Share of Sn replaced by Si required for a target lattice parameter c in Ge3Sn3N8 (P-6)

This search determines the share of Sn replaced by Si that gives Ge3Sn3N8 (P-6) a lattice parameter c of 3.154 Å within 0.010 Å. Each run is a PBEsol calculation in VASP. No runs can be made at settings other than 0, 33.3, 66.7 and 100 %.

At 0 %, the first calculation gives 3.243 Å. The first run used the setting at one end of the range. Its value was too high. Only settings on one side are left, so 33.3 % is next. It gives 3.159 Å. This meets the target within the tolerance. The search ends after two runs.